**Maximum atomic spin moment among crystals of space group R3m**

The target is a maximum atomic spin moment of 4.3 μB, within 0.1 μB, among 15 crystals of space group R3m. Each candidate is calculated in turn with PBEsol, using VASP 6.6.1. Known values of the volume per atom from earlier calculations are collected for all candidates here.

```json
[
  {"candidate": "Co2CuO4", "volume per atom (Å³)": 9.27},
  {"candidate": "Mn2CdNiSb2", "volume per atom (Å³)": 19.98},
  {"candidate": "FeCo3Ni", "volume per atom (Å³)": 10.52},
  {"candidate": "CrAgSeS", "volume per atom (Å³)": 18.83},
  {"candidate": "Li2Ta3MnO8", "volume per atom (Å³)": 11.30},
  {"candidate": "Co2NiCu", "volume per atom (Å³)": 10.59},
  {"candidate": "FeNi2Pd", "volume per atom (Å³)": 11.85},
  {"candidate": "TiCrCo2Sb2", "volume per atom (Å³)": 16.11},
  {"candidate": "CrGeTeSe", "volume per atom (Å³)": 21.62},
  {"candidate": "Fe2Co2Pt", "volume per atom (Å³)": 12.02},
  {"candidate": "CoPdTeO", "volume per atom (Å³)": 15.63},
  {"candidate": "V2Mn3Ga2Co", "volume per atom (Å³)": 11.58},
  {"candidate": "KMnSe2", "volume per atom (Å³)": 23.39},
  {"candidate": "MnHgS2", "volume per atom (Å³)": 23.14},
  {"candidate": "Li2Mn3CuO8", "volume per atom (Å³)": 9.53}
]
```

For crystals of space group R3m, earlier results show that the maximum atomic spin moment is mostly larger where the volume per atom is larger. This rule guides which candidate comes next.

The search opens with Co2CuO4, whose maximum atomic spin moment comes out as 2.3 μB.

The value is below the target. A candidate with a larger volume per atom, Mn2CdNiSb2 at 19.98 Å³, gives 3.8 μB.

With the result too low, MnHgS2 is chosen for its larger volume per atom of 23.14 Å³. It returns 4.3 μB.

After three runs, MnHgS2 is found to meet the target with a result of 4.3 μB.